To settle which pressure yields a volume per atom of 10.807 Å³ for CaCO3 (R-3c), within 0.040 Å³, a series of LDA calculations was run in GPAW 26.7.0. Because runs can only be performed at 0, 2.5, 5 and 7.5 GPa, the question comes down to choosing among these settings.

The search begins at 0 GPa, where the result is 11.647 Å³. So far the result is too high. Physics offers a guide here: pressure lowers the volume per atom. Following that hint, the next run uses 2.5 GPa and yields 11.335 Å³.

Fitting a straight line to the last two points puts the target near 6.7 GPa. At 7.5 GPa, the nearest setting available, the result is 10.812 Å³. This result is close enough to the target of 10.807 Å³, and the search stops.